At what strain along [001] under uniaxial stress does AlGa3O6 (Cm) get a uniaxial stress of 3.24 GPa, within 0.30 GPa? Calculations with PBE in VASP answer that. As for the grid, it covers -1.5, -0.75, +0.75 and +1.5 % and nothing in between, since no other settings could be run.

A first run at +0.75 % yields 1.69 GPa. The value so far is too low. Since more stretching needs more tensile stress, the next setting to try is +1.5 %, which gave 3.37 GPa. With that, the target is met within tolerance and no further runs are needed. To hit 3.24 GPa exactly, interpolation between runs suggests about +1.442 %.